Which of 9 crystals that contain oxygen has a mean nearest-neighbour distance of 2.0908 Å, within 0.0100 Å? We answer this by calculating one candidate at a time with PBE in Quantum ESPRESSO. Before the search, the mean atomic mass of each candidate is available. The values are these:

```
candidate  structure  mean atomic mass (u)
VPbSO2        P4/mmm                 64.44
CoO           Cmc2_1                 37.47
Cs2BiPO4          C2                 71.22
ZnSiO3          C2/m                 28.29
CaHfAl2O6     P4/mmm                 36.85
CaCu2O2     I4_1/amd                 39.83
CaZr2SnO6     P4/mmm                 43.72
Rb2MoO4         C2/m                 47.27
CsYTi2O6      P4/mmm                 41.35
```

To guide the choice, we rely on a trend seen in earlier results for crystals that contain oxygen: where the mean atomic mass is higher, the mean nearest-neighbour distance is mostly larger as well. We start with ZnSiO3 and obtain a mean nearest-neighbour distance of 1.7754 Å. That is too low, so a crystal with a higher mean atomic mass is next: VPbSO2, with a mean atomic mass of 64.44 u. It gives 2.2160 Å. Too high. The next candidate should have a lower mean atomic mass, so we take Rb2MoO4, whose mean atomic mass is 47.27 u. Result: 2.0972 Å. The search is complete: this is the crystal we were after, found after three runs.